# Screening of crystals that contain sulfur for a chosen effective electron mass

Among 14 crystals that contain sulfur, we search for one with an effective electron mass of 0.37 mₑ within 0.04 mₑ. Candidates are computed one by one using PBEsol in VASP.

As a starting point, the table below gives the minimum direct gap of each candidate from earlier calculations.

| candidate | structure | minimum direct gap (eV) |
|---|---|---|
| CsCSN | Pbcm | 4.0 |
| Mg4HgSe2S3 | R3m | 0.8 |
| Na3AgS2 | Ibam | 2.5 |
| Cs4P2S5 | Cm | 2.2 |
| GaInSeS | Pmn2_1 | 1.3 |
| AlAgHg2S4 | I-42m | 0.5 |
| WMoS6 | P2_1 | 1.1 |
| CaZn2Cd3S6 | P3m1 | 1.4 |
| MgAl2Se2S2 | C2 | 2.9 |
| Mg3HgSeS3 | P3m1 | 1.2 |
| Mg3Zn2Se2S3 | R3m | 2.0 |
| Mg3Cd3Se2S4 | Cm | 0.6 |
| ZnIn2S4 | spinel | 1.4 |
| Pb3SeS2 | P31m | 1.1 |

Within crystals that contain sulfur, previous results link a larger minimum direct gap mostly to a larger effective electron mass. The next candidate is chosen with this in mind.

We begin with Pb3SeS2, obtaining 0.27 mₑ. A larger minimum direct gap is needed, and CaZn2Cd3S6 (1.4 eV) is calculated next, returning 0.17 mₑ. The result for CaZn2Cd3S6 moved away from the target, against the rule of thumb, so minimum direct gap is not the only factor. The search continues. Since the value is too low, Mg3Zn2Se2S3 is tried next, having a larger minimum direct gap of 2.0 eV. It yields 0.16 mₑ. Against expectation, Mg3Zn2Se2S3 moves the result away from the target, so more than minimum direct gap is at work. The search proceeds. Next is Na3AgS2, whose minimum direct gap of 2.5 eV is larger. Its result is 0.39 mₑ. This identifies the crystal sought, which concludes the search.